Here we have 12 crystals of space group P2 that contain chlorine, and we want the one whose volume per atom is 30.1 Å³, within 0.1 Å³. We'll compute volume per atom candidate by candidate with PBE+D3(BJ) in VASP. Here's the mean atomic mass of each candidate, which we already know:

| candidate | mean atomic mass (u) |
|---|---|
| ZrTiCl8 | 42 |
| HfTiCl8 | 51 |
| YTaCl8 | 55 |
| ScTaCl8 | 51 |
| LaTaCl8 | 60 |
| ZrSnCl8 | 49 |
| ZrHfBr4Cl4 | 73 |
| TaGaCl8 | 53 |
| HfTiBr6Cl2 | 78 |
| HfSnCl8 | 58 |
| NbBiCl8 | 59 |
| TaAlCl8 | 49 |

For crystals of space group P2 that contain chlorine, a higher mean atomic mass has mostly gone with a larger volume per atom in earlier results, so that's a useful guide here. Our first calculation is for ZrTiCl8, and it gives 26.2 Å³. Since the result is below the target, we pick ZrHfBr4Cl4 with its higher mean atomic mass of 73 u. That gives 30.1 Å³. That matches the target of 30.1 Å³ within the tolerance, so this crystal is the one we wanted.